### Which of the crystals of two elements has the wanted transverse speed of sound

Which of these 13 crystals of two elements reaches a transverse speed of sound of 3.0 km/s within 0.1 km/s? Running them in turn with PET-MAD-S 1.6 in UPET. Below is the mean nearest-neighbour distance for every candidate, taken from earlier calculations.

\begin{tabular}{lrr}
\hline
candidate & structure & mean nearest-neighbour distance (Å) \\
\hline
Ti4Al3 & P6/mmm & 2.5595 \\
AgPd3 & Cu3Au type & 2.8000 \\
Si5Sn3 & P-43m & 2.4749 \\
MgO & wurtzite & 1.9716 \\
Ta2I & C2/m & 2.7494 \\
Ti3Pd2 & I4/mmm & 2.6627 \\
WO3 & P4/nmm & 1.8153 \\
LaH2 & fluorite & 2.4566 \\
Si5Sn7 & Pm & 2.5457 \\
SnC & rock salt & 2.3725 \\
NbN & rock salt & 2.2098 \\
InPt7 & Fm-3m & 2.8125 \\
LaPd3 & Cu3Au type & 2.9684 \\
\hline
\end{tabular}

Earlier results on crystals of two elements: as the mean nearest-neighbour distance rises, the transverse speed of sound mostly falls. A larger mean nearest-neighbour distance usually means a lower transverse speed of sound. This guides which candidate to try.

First calculation, InPt7: 1.5 km/s. This is below the target, so a crystal with a smaller mean nearest-neighbour distance is next: NbN, with 2.2098 Å. It gives 3.0 km/s. That matches the target of 3.0 km/s. This is the crystal we looked for.